To find which of 16 films that contain zinc reaches an electron affinity of 2.386 eV to within 0.100 eV, candidates were calculated in turn using PBE as implemented in SIESTA. The atomic positions and cell shapes had been optimized beforehand with PBEsol. The table below lists the candidates together with their band gap, taken from earlier calculations.

| candidate | crystal structure | film | band gap (eV) |
|---|---|---|---|
| ZnS(11-20) | P6_3mc | 9.5 Å | 3.01 |
| ZnSe2(110) | Pa-3 | 4.4 Å | 1.03 |
| Zn2CdHgS4(010) | Cm | 7.9 Å | 2.13 |
| ZnBe3O4(110) | Amm2 | 6.4 Å | 2.73 |
| Zn5TeSe2S2(11-20) | R3m | 4.0 Å | 3.24 |
| ZnSnO3(001) | C2/m | 15.1 Å | 1.75 |
| ZnSiN2(11-20) | R3m | 7.7 Å | 1.27 |
| HfZnO3(11-20) | R3c | 5.3 Å | 2.94 |
| Zn2HgTe2Se(11-20) | P3m1 | 8.6 Å | 1.61 |
| Mg2ZnSnO4(110) | I4mm | 6.5 Å | 1.90 |
| ZnSiAs2(110) | I-42d | 4.0 Å | 1.23 |
| Mg2ZnO3(10-10) | P-3m1 | 5.2 Å | 1.42 |
| ZnWO4(001) | – | 7 Å, O at the surface | 2.21 |
| MgZnHF3(110) | Cmcm | 13.5 Å | 5.49 |
| Zn3W3Se4O8(001) | – | 7 Å, Se at the surface | 0.32 |
| Zn4CdSe5(100) | I-4m2 | 8.1 Å | 1.96 |

Among films that contain zinc, a larger band gap has in earlier results mostly gone with a smaller electron affinity, which served as a guide in choosing the next candidate.

1. For ZnSiAs2(110), the first crystal calculated, the electron affinity is 4.202 eV.
2. The result lies above the target, and the search moves to a larger band gap. For Zn5TeSe2S2(11-20) (3.24 eV) the calculation yields 2.420 eV.

Its result meets the target of 2.386 eV within the tolerance, which identifies it as the crystal sought.